Screening crystals of space group R-3c by minimum direct gap

Target: a minimum direct gap of 2.820 eV, within 0.200 eV. Candidates: 16 crystals of space group R-3c. Each is calculated in turn with r2SCAN in VASP 6.6.1. Earlier calculations give the mean nearest-neighbour distance of each candidate:

| candidate | mean nearest-neighbour distance (Å) |
|---|---|
| LuBO3 | 1.552 |
| CaCO3 | 1.505 |
| AlInO3 | 1.941 |
| LaAlO3 | 2.025 |
| Ta4Ag2O11 | 2.052 |
| CaSiO3 | 1.732 |
| ScBO3 | 1.530 |
| MgGeO3 | 1.787 |
| Cs6Br4O | 3.174 |
| LaAlS3 | 2.489 |
| ZnGeO3 | 1.794 |
| In2O3 | 2.133 |
| SrZrO3 | 2.184 |
| CaGeO3 | 1.834 |
| CdCO3 | 1.494 |
| ZnCS3 | 1.868 |

Earlier results for crystals of space group R-3c suggest that a larger mean nearest-neighbour distance usually comes with a smaller minimum direct gap. The search uses this.

The first candidate is ScBO3, with a minimum direct gap of 4.807 eV.

Too high. Next comes In2O3, with a larger mean nearest-neighbour distance of 2.133 Å. Result: 1.815 eV.

The last two results, joined by a straight line, reach the target at a mean nearest-neighbour distance of about 1.930 Å. Of those left, AlInO3 (1.941 Å) is closest. It gives 2.775 eV.

This crystal meets the target of 2.820 eV, and the search ends after three runs.